Which of 13 crystals that contain zinc has a formation energy of −1.66 eV/atom, within 0.07 eV/atom? To answer this, the formation energy is calculated candidate by candidate at the r2SCAN+rVV10 level using VASP 6.6.1. For each candidate, the volume per atom is already available from earlier calculations and is reported below.

<table>
<tr><th>candidate</th><th>volume per atom (Å³)</th></tr>
<tr><td>Mg2ZnGe3O6 (Pm)</td><td>12.929</td></tr>
<tr><td>ZnO (P4_2/mnm)</td><td>12.317</td></tr>
<tr><td>ZnS (zinc blende)</td><td>19.339</td></tr>
<tr><td>ZnGe2H6 (P2_1/c)</td><td>13.027</td></tr>
<tr><td>MgZn8CdSe10 (Pm)</td><td>23.357</td></tr>
<tr><td>Mg2ZnCdSeS3 (Cm)</td><td>23.056</td></tr>
<tr><td>Ta2ZnS4 (P-3m1)</td><td>17.319</td></tr>
<tr><td>ZnCdPb2O4 (P4mm)</td><td>15.914</td></tr>
<tr><td>LaZn (CsCl type)</td><td>26.028</td></tr>
<tr><td>ZnGeSe2 (P4mm)</td><td>23.678</td></tr>
<tr><td>ZnSnO2 (P4mm)</td><td>16.625</td></tr>
<tr><td>Zn4Te3S (P-43m)</td><td>25.844</td></tr>
<tr><td>Sr2ZnWO6 (Fm-3m)</td><td>12.516</td></tr>
</table>

Among crystals that contain zinc, previous calculations show that a larger volume per atom generally accompanies a higher formation energy. The selection is informed by this correlation. The search starts with Zn4Te3S, yielding −0.61 eV/atom. Since the result lies above the target, the next candidate should have a smaller volume per atom. The choice is ZnS (19.339 Å³), giving −1.02 eV/atom. As this exceeds the target, a crystal with a smaller volume per atom is chosen next: ZnSnO2, with 16.625 Å³, which gives −1.31 eV/atom. A linear estimate from the last two results suggests that the target corresponds to a volume per atom near 13.349 Å³. The nearest remaining candidate is ZnGe2H6, with 13.027 Å³, which yields 0.18 eV/atom. For ZnGe2H6, the value departed from the target rather than approaching it, which shows that the volume per atom is not the sole factor. Further candidates are considered. With the value too high, a smaller volume per atom is sought, and ZnO (12.317 Å³) is selected. It returns −1.65 eV/atom. As this matches the target within the tolerance, the crystal sought has been found and the search terminates.